For Si (diamond), we search for the biaxial strain in the (111) plane that yields a density of 2.36 g/cm³, allowing a deviation of 0.01 g/cm³. Each trial is a calculation with PBEsol in ABINIT. For this question we are restricted to runs at -2, -1, 0, +1 and +2 %.

The first run, at 0 %, gives 2.33 g/cm³.

The result up to this point is too low. It is known that stretching a crystal usually lowers its density, so the setting has to be shifted accordingly, and with -2 % the calculation gives 2.40 g/cm³.

Drawing a straight line through the two latest results, we expect the target near -0.9 %. We therefore run at -1 %, the closest setting available, and obtain 2.36 g/cm³.

This lies within the tolerance of the target, so the search ends here.